Which of 8 crystals of space group I-4 has a formation energy of −2.523 eV/atom, to within 0.040 eV/atom? The formation energy is obtained candidate by candidate from PBEsol calculations in GPAW.

Each candidate's mean nearest-neighbour distance has been determined in earlier calculations. The values are as follows.

```
candidate   mean nearest-neighbour distance (Å)
NaLaW2Se8                                 2.450
Be2SiGeP4                                 2.193
CuAgHgSnS4                                2.359
Ga4Ge2SeS                                 2.443
MgCdGe2As4                                2.487
MnGa2S4                                   2.315
YV2InO8                                   1.821
NaSrLiGeS4                                2.421
```

Earlier results for crystals of space group I-4 show that those with a larger mean nearest-neighbour distance mostly have a higher formation energy. This trend guides the choice of candidates.

1. The search begins with CuAgHgSnS4, whose formation energy comes out as −0.305 eV/atom.
2. This is too high, so a crystal with a smaller mean nearest-neighbour distance is taken next: YV2InO8, whose mean nearest-neighbour distance is 1.821 Å. It gives −2.515 eV/atom.

This crystal thus meets the target of −2.523 eV/atom within the tolerance and ends the search after two runs.